At what strain along [001] under uniaxial stress is the minimum direct gap of Mg3N2O8 (P2_1/c) 5.254 eV, to within 0.007 eV? We find out with PBE calculations in GPAW. Runs are possible only at -2, -1, 0, +1 and +2 %.

Starting at +1 %, the calculation returns 5.158 eV. The value is too low. To learn which way it moves, we run at +2 % as well and obtain 5.111 eV.

The last two runs, joined by a straight line, point to about -1.0 %. The next run, at -1 %, the nearest available setting, gives 5.238 eV. The last step went the right way but not far enough, so the next run goes on to -2 %. It gives 5.274 eV. -2 % and -1 % sit next to each other in the list of settings. Their results enclose 5.254 eV, but each misses it by more than the tolerance. The search stops here with -1 % as the closest, at 5.238 eV. A straight line between the two points crosses the target near -1.4 %.